The task is to determine the strain along [001] under uniaxial stress that brings the density of Sc2InN3 (P4/mmm) to 5.60 g/cm³ ± 0.01 g/cm³, by calculations with MACE-MPA-0 in MACE 0.3.16. Runs can be performed at 0, +1.5, +3 and +4.5 % and at no other settings.

At 0 %, the starting point, the result is 5.68 g/cm³. It is established that stretching a crystal usually lowers its density. With the value so far too high, the search continues at +3 %. The result is 5.59 g/cm³. The search ends here, after two runs. The result is within the tolerance. By interpolation between the runs, the value of exactly 5.60 g/cm³ falls at about +2.67 %.